Calculations with PBE in CP2K are used to locate the strain along [001] under uniaxial stress at which the volume per atom of SrC2 (I4/mmm) reaches 19.717 Å³ to within 0.020 Å³. Runs are limited to 0, +1, +2 and +3 %, and no intermediate settings are available.

At 0 %, the starting point, the result is 19.439 Å³. So far the value is too low. It is known that stretching a crystal usually gives it more volume. The search therefore moves to +1 %, which gives 19.578 Å³.

A straight line through the last two runs reaches the target at about +2.0 %. The nearest available setting is +2 %, which gives 19.716 Å³. The deviation from the target is now within the tolerance. In all, three runs were made.